We want the share of Sr replaced by Mg at which the volume per atom of SrO (rock salt) reaches 13.9 Å³, within 0.4 Å³, and we find it with rigid-ion Morse calculations in LAMMPS. We can only run calculations at 0, 25, 50, 75 and 100 %, so those are the settings we have to work with.

Our first try is at 25 %, and it comes out at 15.6 Å³. That is too high, and one run doesn't tell us which way to go, so we try 0 % next, which gives 17.0 Å³. The linear estimate from the last two runs puts the target at about 55 %. So we go to 50 %, the nearest setting we have, which gives 14.0 Å³. We are within the tolerance now, so we can stop. In total it takes three runs.